Our question is at what strain along [001] under uniaxial stress the mean nearest-neighbour distance of B2AsN (P-4m2) reaches 1.7687 Å, allowing a tolerance of 0.0004 Å. To answer it, we run calculations with PBEsol in VASP 6.6.1. Only -1.6, -0.8, 0, +0.8 and +1.6 % are available as settings for the runs, and any answer must be chosen from among them.

Our first calculation, at 0 %, yields 1.7725 Å. Since the result so far is too high and since stretching a crystal usually moves its atoms apart, the sensible next step is -1.6 %. Running it gives 1.7685 Å. The result lies within the tolerance, which means the search is finished. Reaching 1.7687 Å took two runs.